Using VASP 6.6.1 with LDA, we search for the thickness of a film with (110) faces at which the band gap of MgZnO2 (P4/mmm) equals 1.260 eV within 0.008 eV. The runs are restricted to 6.3, 8.4, 10.5 and 12.6 Å, and no other settings can be used.

At 8.4 Å, the first calculation gives 1.359 eV. This is too high. With only one run it is not clear which way to go, so a second run is made at 10.5 Å. It gives 1.387 eV. This was the wrong direction. A run at 6.3 Å, on the other side, yields 1.263 eV. As this falls within the tolerance, we stop the search, having made three runs in total.